### Finding the pressure at which AlGa2N3 (P3m1) reaches a set volume per atom

Question: which pressure gives AlGa2N3 (P3m1) a volume per atom of 10.46 Å³, within 0.03 Å³? It is answered by runs with PBEsol in VASP. Results can be obtained for 0, 3, 6, 9 and 12 GPa, and for no other settings.

The first run, at 0 GPa, gives 11.06 Å³. Known from physics: pressure lowers the volume per atom. With the current value too high, the search moves to 3 GPa and obtains 10.90 Å³. Drawing a straight line through the last two results puts the target at about 11.2 GPa, so 12 GPa is run next and gives 10.47 Å³. Since this lies within the tolerance of the target value, no further runs are needed.